# SiGeSn2O8 (Immm): the biaxial strain in the (001) plane required for a given density

What biaxial strain in the (001) plane brings the density of SiGeSn2O8 (Immm) to 5.92 g/cm³, within 0.02 g/cm³? This was settled by calculations with rigid-ion Morse, using LAMMPS 22 Jul 2025. The answer has to be looked for among 0, +1, +2 and +3 %, since runs are possible at these settings only.

The search was started at +1 %, where 6.13 g/cm³ was obtained.

So far the value is too high. The next setting, +2 %, was picked on the side indicated by the fact that stretching a crystal usually lowers its density, and it gave 6.03 g/cm³.

From a straight line through the last two runs, the target is expected at about +3.1 %. The closest available setting is +3 %, and it gave 5.93 g/cm³.

This lies within the tolerance, and the search was stopped after three runs.